### Finding the thickness of a film with (010) faces that sets the density of states near the Fermi level of ScWO4 (Cmmm)

Calculations with PBEsol in GPAW 26.7.0 are used to locate the thickness of a film with (010) faces at which the density of states near the Fermi level of ScWO4 (Cmmm) equals 0.471 states/eV per atom to within 0.006 states/eV per atom. Before the property calculations, each structure was relaxed with r2SCAN. Runs are available only at 3.5, 6.9, 10.4 and 13.9 Å.

A first calculation at 10.4 Å yields 0.489 states/eV per atom. Above target. A second point at 6.9 Å is needed to see the direction and gives 0.576 states/eV per atom. Reversing direction, the run at 13.9 Å gives 0.470 states/eV per atom. The value falls inside the tolerance, and the search ends here.

The table below lists all runs described above in the order in which they were made.

| thickness (Å) | DOS within 0.2 eV of the Fermi level (states/eV per atom) |
|---|---|
| 10.4 | 0.489 |
| 6.9 | 0.576 |
| 13.9 | 0.470 |